Question: at which strain along [010] under uniaxial stress does the band gap of Ge4SN4O (Cm) reach 2.55 eV, within 0.01 eV? Answered with LDA calculations in GPAW 26.7.0. Calculations can be done at -2, -1, 0, +1 and +2 % only.

First run at 0 %: 2.68 eV. Above target. To find the direction, a second run at +1 %: 2.63 eV. From a linear estimate, the target lies at about +2.6 %. Running the nearest setting, +2 %: 2.55 eV. That is near enough to 2.55 eV, so the search ends after three runs.